Our goal is a bulk modulus of 47.49 GPa, within 5.00 GPa, among 11 crystals of space group R3m. We run SevenNet-l3i5 in SevenNet on one candidate at a time. From earlier calculations we already know the mean nearest-neighbour distance of every candidate. The values are collected here:

\begin{tabular}{lr}
\hline
candidate & mean nearest-neighbour distance (Å) \\
\hline
Ga7Sb2As5 & 2.5070 \\
Co2Ni2RuSi10 & 2.3154 \\
Ga3In2N5 & 2.0161 \\
GaInSb2 & 2.7505 \\
Co2NiIrSi8 & 2.3105 \\
ZnHgSeS & 2.4529 \\
ZrTaSiC & 2.3605 \\
CoNi2Cu2 & 2.4972 \\
Mg2Zn3TeSe4 & 2.5379 \\
MgZn3SnO6 & 2.0240 \\
Cd5Te2SeS2 & 2.6716 \\
\hline
\end{tabular}

Earlier results for crystals of space group R3m show that those with a larger mean nearest-neighbour distance mostly have a lower bulk modulus. We use this to guide the choice. The search begins with Cd5Te2SeS2. Its bulk modulus is 41.10 GPa. To bring the result up, we choose Mg2Zn3TeSe4, whose mean nearest-neighbour distance of 2.5379 Å is smaller. Its result is 46.61 GPa. This crystal meets the target of 47.49 GPa within the tolerance, so we stop after two runs.